Our question concerns Y3Sc2AlN6 (P3m1): which biaxial strain in the (0001) plane yields a density of 5.38 g/cm³ within 0.01 g/cm³? We proceed by running PBE calculations in VASP. Calculations are available only at -3, -2, -1 and 0 %, so the answer has to be one of these settings.

A first calculation at 0 % yields 5.13 g/cm³. At present the result is too low. We know that stretching a crystal usually lowers its density, and this points towards −1 %. That setting gives 5.21 g/cm³. Drawing a straight line through the last two results, we expect the target near −3.1 %. We therefore run at −3 %, the closest available setting, and obtain 5.38 g/cm³. This lies within the tolerance, so 5.38 g/cm³ counts as reached after three runs in total.